# Screening crystals of space group C2/m for a given band gap

Which of 12 crystals of space group C2/m has a band gap of 0.851 eV, within 0.100 eV? The band gap is calculated with HSE06@PBE in GPAW, one candidate at a time. The calculations start from structures already relaxed with PBEsol. The known mean atomic masses of the candidates are listed below.

\begin{tabular}{lr}
\hline
candidate & mean atomic mass (u) \\
\hline
Ge3Sn2Te5 & 109 \\
Bi4INO4 & 104 \\
Cd4SiSnO8 & 52 \\
K3GaO3 & 34 \\
KHgO & 85 \\
SiGe3Sn2N8 & 43 \\
YAlN2 & 36 \\
Rb2TeSe4 & 88 \\
Bi4PIO4 & 106 \\
SiSn & 73 \\
Mg2CdO3 & 35 \\
ZrSiO4 & 31 \\
\hline
\end{tabular}

The choice rests on earlier results for crystals of space group C2/m, in which a higher mean atomic mass mostly comes with a smaller band gap.

1. The search starts with KHgO, which gives 1.639 eV.
2. Too high, so the search moves to a higher mean atomic mass. Bi4INO4, at 104 u, gives 1.050 eV.
3. The result is too high. Next is Bi4PIO4, whose mean atomic mass is higher at 106 u, and it gives 0.838 eV.

This crystal meets the target within the tolerance, which ends the search.